The task is to find the strain along the line at right angles to a shortest lattice vector under uniaxial stress at which GeBi2Te4 (single layer) has an electron affinity of 4.343 eV, within 0.009 eV. Each trial is a PBE calculation in GPAW 26.7.0. It should be borne in mind that the computations are limited to -1.6, -0.8, 0, +0.8 and +1.6 %.

A first calculation at 0 % yields 4.232 eV. Too low so far. To learn which way the value moves, we add a run at -1.6 %, which yields 4.163 eV. This was a step in the wrong direction. A run at +0.8 %, on the other side, returns 4.281 eV. A straight line through the last two runs reaches the target at about +2.06 %. The nearest available setting is +1.6 %, which gives 4.338 eV. We are within the tolerance, so the search is complete.